Using PBEsol in VASP 6.6.1, we determine at which strain along [110] under uniaxial stress the uniaxial stress of WMoN (I4_1md) comes to -8.077 GPa, within 0.800 GPa. For this question, results exist at -2, -1, +1 and +2 % only.

At -1 %, the starting point, the result is -4.150 GPa. The value so far is too high. Since more stretching needs more tensile stress, the next setting to try is -2 %, which gives -8.400 GPa. This is close enough to -8.077 GPa to stop, after two runs in total.